## Finding the biaxial strain in the (100) plane that gives W2MoSi6 (C222) a chosen volume per atom

Our task is to find the biaxial strain in the (100) plane at which W2MoSi6 (C222) has a volume per atom of 13.71 Å³, within 0.02 Å³. Calculations with MACE-MPA-0, run in MACE 0.3.16, will answer it. Only the settings 0, +0.8, +1.6 and +2.4 % are open to calculation, and no values in between can be tried.

Our first calculation is made at 0 %. It gives 13.41 Å³. So far the value is too low. Physics gives a clear hint here: stretching a crystal usually gives it more volume. Following that hint, we move to +0.8 % and obtain 13.56 Å³.

By a straight-line estimate from the two latest runs, we need about +1.60 %. The closest setting is +1.6 %, which gives 13.71 Å³. This meets the tolerance, and no further runs are needed.